We want to find the pressure at which CrMoB8 (C2/m) attains a lattice parameter c of 7.3964 Å, to within 0.0030 Å. This is done with a series of calculations using PBE in VASP 6.6.1. For this question we are restricted to runs at 0, 3, 6 and 9 GPa.

A first calculation at 0 GPa returns 7.4409 Å.

The result up to this point is too high. It is known that pressure usually shortens the lattice parameters, so the setting has to be shifted accordingly, and with 6 GPa the calculation gives 7.3972 Å. The result is close enough to the target value of 7.3964 Å to fall within the tolerance, and the search is complete after two runs.